We determine the biaxial strain in the (001) plane at which the elastic constant C33 of GaAlSb2 (P-4m2) reaches 75.2 GPa within 1.0 GPa, using PBEsol calculations in Quantum ESPRESSO. Calculations are available only at the following settings: -1.2, 0, +1.2 and +2.4 %.

At -1.2 %, the initial calculation yields 88.0 GPa.

With the first result, obtained at the end of the range, exceeding the target, the remaining candidates all lie on one side. 0 % follows and yields 81.2 GPa.

The linear estimate is +1.1 %. The nearest setting, +1.2 %, is calculated next and gives 74.8 GPa.

This agrees with the target within the tolerance. The search ends after three runs.